Exercise: at which share of N replaced by B does the lattice parameter c of Sr2N (R-3m) reach 21.17 Å, within 0.01 Å? We answer this with MACE-MPA-0 calculations in MACE 0.3.16. Consider only 0, 8.33, 14.29 and 25 %, since runs at any other setting are not possible here.

We begin at 8.33 % and obtain 21.02 Å.

This is too low. One run does not show which direction raises the value, so a second run is made at 14.29 %. It gives 21.09 Å.

Drawing a straight line through the last two results puts the target near 21.1 %. The closest setting available is 25 %. It gives 21.16 Å.

The tolerance is satisfied, and the search is complete.